Calculations with PBE in CP2K 2026.2 serve to find the biaxial strain in the (001) plane at which the minimum direct gap of HfSn3O8 (Cmmm) equals 1.445 eV within 0.007 eV. Runs could be performed at -1.5, -1, -0.5 and 0 % and at no other settings.

The initial run at 0 % yields 1.395 eV. The first run, at the extreme end of the available settings, gives a value below the target, so only the settings on one side remain. The next is -1 %, which gives 1.489 eV.

A linear estimate from the last two runs puts the target near -0.53 %. The closest setting available is -0.5 %, which gives 1.442 eV. This is close enough to the target, and three runs suffice.